This section searches for the pressure that brings the lattice parameter a of AlMoN2 (P-3m1) to 2.8229 Å, to within 0.0010 Å, using PBEsol calculations in Quantum ESPRESSO. Only the settings 0, 1.5, 3 and 6 GPa are available for runs.

The search starts at 1.5 GPa, with a result of 2.8184 Å. Here the value is too low, and pressure usually shortens the lattice parameters. This points to 0 GPa as the next setting, which yields 2.8234 Å.

This meets the target: at 0 GPa, the result is 2.8234 Å, after two runs in total. Between the runs, the value would equal 2.8229 Å at roughly 0.15 GPa.